Screening crystals that contain niobium for a given density of states near the Fermi level

The density of states near the Fermi level of 9 crystals that contain niobium is calculated one candidate after another with PBEsol in GPAW, until one is within 0.01 states/eV per atom of 0.31 states/eV per atom. Earlier calculations provide the volume per atom for all candidates, as listed below.

| candidate | structure | volume per atom (Å³) |
|---|---|---|
| Ta2NbSi2Ge4 | C222 | 15.353 |
| TiNbCu6 | Pmm2 | 12.764 |
| Zr2TiNbSi4 | Pm | 16.060 |
| TiTaNbC3 | Imm2 | 10.648 |
| ZrNbSi2 | Pmmm | 16.432 |
| Nb3Al2Mo3 | Pmm2 | 15.880 |
| TaNbC2 | R-3m | 10.968 |
| NbC | NiAs type | 10.935 |
| Nb2AlCu | Pmmm | 15.462 |

Earlier results for crystals that contain niobium show that those with a larger volume per atom mostly have a higher density of states near the Fermi level. This was used to guide the choice.

1. NbC is calculated first. Its density of states near the Fermi level is 0.47 states/eV per atom.
2. Too high a value calls for a smaller volume per atom. The next candidate, TiTaNbC3 with 10.648 Å³, gives 0.31 states/eV per atom.

This crystal is therefore the one that was looked for.